Searching among crystals of two elements for a given band gap

Calculations with HISS in the unnamed code are used to search 12 crystals of two elements for one whose band gap comes to 7.1 eV, allowing a deviation of 0.3 eV, with one candidate calculated at a time. The calculations start from crystal structures that had already been relaxed with r2SCAN. The mean atomic mass of each candidate is already known and is listed in the table below.

```json
[
  {"candidate": "SiO2 (rutile)", "mean atomic mass (u)": 20.0},
  {"candidate": "GaAs (wurtzite)", "mean atomic mass (u)": 72.3},
  {"candidate": "AlP (zinc blende)", "mean atomic mass (u)": 29.0},
  {"candidate": "Ga7In (I4/mmm)", "mean atomic mass (u)": 75.4},
  {"candidate": "NbPd2 (Immm)", "mean atomic mass (u)": 101.9},
  {"candidate": "Ni3Sn4 (C2/m)", "mean atomic mass (u)": 93.0},
  {"candidate": "TiO2 (I4_1/amd)", "mean atomic mass (u)": 26.6},
  {"candidate": "Sn7C (P-43m)", "mean atomic mass (u)": 105.4},
  {"candidate": "SnC (zinc blende)", "mean atomic mass (u)": 65.4},
  {"candidate": "CuPd (R-3m)", "mean atomic mass (u)": 85.0},
  {"candidate": "GaSb (wurtzite)", "mean atomic mass (u)": 95.7},
  {"candidate": "CrBr2 (rutile)", "mean atomic mass (u)": 70.6}
]
```

The choice of candidates is guided by earlier results for crystals of two elements, in which the band gap is mostly smaller where the mean atomic mass is higher.

The first candidate is Ni3Sn4, and its band gap is calculated to be 0.0 eV. The result is too low, so a candidate with a lower mean atomic mass is needed, and SiO2, at 20.0 u, gives 9.1 eV. A straight line through the last two results puts the target at a mean atomic mass of about 36.0 u. Among the remaining candidates, AlP comes nearest, with 29.0 u, and it gives 2.6 eV. Drawing a straight line through the two most recent results places the target near a mean atomic mass of 22.8 u, so TiO2, the closest of those left at 26.6 u, is calculated next and yields 4.4 eV. Across the four runs carried out, no crystal met the requirement. The guiding rule and the values already obtained indicate that the desired mean atomic mass should lie between 20.0 u and 26.6 u, and because none of the untried candidates falls inside these bounds, the search was brought to an end. The nearest value was found for SiO2, namely 9.1 eV.